Using rev-vdW-DF2 in VASP, I look for the pressure at which the lattice parameter a of ReSeS (P6_3mc) equals 3.123 Å, within 0.002 Å. Keep in mind that the calculations cover just 0, 1, 2, 3 and 4 GPa. Values in between were not computed.

Starting at 0 GPa, I obtain 3.158 Å. The current result is too high. I use the fact that pressure usually shortens the lattice parameters to choose the side, and run 1 GPa. The result is 3.146 Å. By a straight line through the two most recent points, the target lies at about 2.9 GPa. At 3 GPa, the closest setting I can use, I get 3.124 Å. Close enough: the search finishes here, after three runs in total.